# Selecting one of the crystals of space group P-3m1 by its maximum zone-centre phonon frequency without LO shift

We looked for a crystal with a maximum zone-centre phonon frequency without LO shift of 705 cm⁻¹, within 20 cm⁻¹, among 11 crystals of space group P-3m1. Each candidate was calculated in turn with MACE-MPA-0 in MACE 0.3.16. Previous calculations supplied the mean nearest-neighbour distance of all candidates, which are set out in the following table.

| candidate | mean nearest-neighbour distance (Å) |
|---|---|
| NiRu2 | 2.62 |
| TaNb2CN2 | 2.19 |
| Ca3Sc2HfO9 | 2.16 |
| HfMo2N3 | 2.22 |
| Al3Rh2 | 2.52 |
| Sc3GaCu4O8 | 1.91 |
| HfTi2CN2 | 2.17 |
| La2SO2 | 2.54 |
| ScAlCu2O4 | 1.91 |
| VMoTe2 | 2.74 |
| Mn6Fe3Si2Ge | 2.43 |

Earlier results for crystals of space group P-3m1 had shown that those with a larger mean nearest-neighbour distance mostly had a lower maximum zone-centre phonon frequency without LO shift, and this guided the choice.

A first calculation, for HfTi2CN2, gave a maximum zone-centre phonon frequency without LO shift of 579 cm⁻¹. As the value was below the target, Sc3GaCu4O8 was calculated next, having a smaller mean nearest-neighbour distance, 1.91 Å. It gave 712 cm⁻¹. This crystal was therefore the one sought, and the search ended after two runs.